Suppose we need a band gap of 1.6 eV, within 0.1 eV, and have 10 crystals that contain magnesium to choose from. Using PBE in GPAW, we calculate the band gap of one candidate after another. Each candidate's mean nearest-neighbour distance is known from earlier calculations and is shown below.

| candidate | structure | mean nearest-neighbour distance (Å) |
|---|---|---|
| MgCd2Te3 | I-4m2 | 2.8352 |
| MgCuPI | P4/mmm | 2.7488 |
| MgInNi2 | Heusler | 2.6768 |
| Mg3Ga2Pt3 | Pmm2 | 2.6940 |
| Mg4Te3Se | P3m1 | 2.7255 |
| BaSrCaMgSi2O8 | P3m1 | 1.8572 |
| MgGeO3 | I4/mcm | 1.9584 |
| CaMg4Hf | P-6m2 | 3.0154 |
| MgZn5Cd2S8 | P3m1 | 2.3902 |
| Mg3ZnO4 | P3m1 | 1.9943 |

Among crystals that contain magnesium, a larger mean nearest-neighbour distance mostly goes with a smaller band gap, according to earlier results. This helps us choose. Starting with Mg3Ga2Pt3, we get a band gap of 0.0 eV. That is too low, so the next crystal should have a smaller mean nearest-neighbour distance: MgZn5Cd2S8, with 2.3902 Å. It gives 1.6 eV. That is close enough to the target of 1.6 eV, so this crystal is the answer.